Search for the biaxial strain in the (0001) plane that gives ZrHf (WC type) a target density

For ZrHf (WC type), the biaxial strain in the (0001) plane is varied until the density equals 10.051 g/cm³ within 0.020 g/cm³. All runs use PBEsol in VASP. Runs can be performed at the following settings only: -1, 0, +1 and +2 %.

At 0 %, the first result is 10.174 g/cm³.
The value so far is too high. Since stretching a crystal usually lowers its density, +1 % was run next. It gave 10.051 g/cm³.
The target is reached within the tolerance, and the search is stopped.